A target ionisation energy among films that contain sodium

Calculations with PBE in CP2K are run on one candidate at a time to find which of 12 films that contain sodium has an ionisation energy of 6.30 eV, within 0.10 eV. Structural relaxation was done in a separate, earlier step with PBEsol, and the values here were computed on the resulting structures. The following table lists the candidates together with their band gap, which earlier calculations had already provided.

```json
[
  {"candidate": "Na3PS4(001)", "crystal structure": "–", "film": "14 Å, S at the surface", "band gap (eV)": 2.4},
  {"candidate": "Cs2NaBr3(11-20)", "crystal structure": "P-3m1", "film": "4.7 Å", "band gap (eV)": 4.1},
  {"candidate": "NaLiH4N2(010)", "crystal structure": "Fdd2", "film": "6.3 Å", "band gap (eV)": 2.3},
  {"candidate": "NaLiCl2(110)", "crystal structure": "P4/mmm", "film": "10.7 Å", "band gap (eV)": 5.4},
  {"candidate": "RbNaLi2O2(100)", "crystal structure": "Pmn2_1", "film": "3.4 Å", "band gap (eV)": 1.6},
  {"candidate": "NaNbO3(11-20)", "crystal structure": "R3c", "film": "8.2 Å", "band gap (eV)": 2.8},
  {"candidate": "NaGeNO(100)", "crystal structure": "Pca2_1", "film": "8.4 Å", "band gap (eV)": 2.2},
  {"candidate": "NaLiAl2O4(010)", "crystal structure": "C2/m", "film": "5.7 Å", "band gap (eV)": 3.6},
  {"candidate": "Na2S(001)", "crystal structure": "Pnma", "film": "16.6 Å", "band gap (eV)": 1.9},
  {"candidate": "NaCl(110)", "crystal structure": "rock salt", "film": "7.9 Å", "band gap (eV)": 4.3},
  {"candidate": "Na3PTeS3(001)", "crystal structure": "–", "film": "14 Å, Te at the surface", "band gap (eV)": 1.7},
  {"candidate": "KNaLi2Te2(110)", "crystal structure": "Pmma", "film": "9.3 Å", "band gap (eV)": 2.1}
]
```

The choice of candidates followed a trend seen in earlier results for films that contain sodium, where a larger band gap mostly comes with a higher ionisation energy. Calculating NaLiCl2(110) first yields an ionisation energy of 6.80 eV. Being above the target, this calls for a smaller band gap. The next candidate is therefore NaCl(110), whose band gap of 4.3 eV leads to 6.35 eV. With this the search ended, since this crystal meets the target of 6.30 eV, after two runs in total.